For TaCo3 (R-3m), we look for the pressure that brings the mean nearest-neighbour distance to 2.452 Å, within 0.002 Å. The runs are done with PBEsol in GPAW. Runs can only be done at 0, 5, 10 and 15 GPa. Nothing in between is available.

The search begins at 0 GPa, with a result of 2.466 Å.
We know that pressure usually brings the atoms closer together. With the value so far too high, the next setting to try is 10 GPa. It gives 2.440 Å.
The linear estimate from the last two runs puts the target near 5.4 GPa. We run at 5 GPa, the closest setting, and obtain 2.452 Å.
This lies within the tolerance, and the search ends.